Here we want to know what biaxial strain in the (0001) plane brings the mean nearest-neighbour distance of Ga5InSbAs5 (P3m1) to 2.5152 Å, within a tolerance of 0.0020 Å. Each step is a calculation with GFN1-xTB using tblite. Before you choose, check which settings are available. The calculations exist only for -2.4, -1.2, 0, +1.2 and +2.4 %.

Starting at 0 %, the result is 2.5020 Å. So far the value is too low. Since stretching a crystal usually moves its atoms apart, the next setting should lie on the side this points to, so we try +1.2 %. It gives 2.5090 Å. A straight line through the last two runs reaches the target at about +2.3 %. The nearest available setting is +2.4 %, which gives 2.5155 Å. Since this lies within the tolerance, no further runs are needed.